Crystals of space group Cmmm screened by formation energy

The aim was to find which of 9 crystals of space group Cmmm had a formation energy of -2.09 eV/atom, within 0.09 eV/atom. The formation energy was calculated with PBEsol in GPAW, one candidate at a time.

Values of the volume per atom, taken from earlier calculations, were available for all candidates and are listed below.

```
candidate   volume per atom (Å³)
VMnO4                      9.456
TiAl2                     15.597
TiSnO4                    11.260
La3Al2FeO9                10.817
NbMo5                     15.630
Mn2AlB2                    8.903
In3CoNi2                  16.689
Y2MgNiAg                  21.470
Co2NiRu                   11.237
```

In earlier results for crystals of space group Cmmm, those with a larger volume per atom had mostly shown a higher formation energy. The candidates were selected on this basis. The first candidate was Y2MgNiAg, with a formation energy of -0.37 eV/atom. The result exceeded the target, and TiAl2, whose volume per atom was 15.597 Å³, was chosen for its smaller volume per atom. It gave -0.44 eV/atom. The value lay above the target. VMnO4, with a smaller volume per atom of 9.456 Å³, was calculated next and gave -2.04 eV/atom. This was the crystal that had been looked for, and the search ended.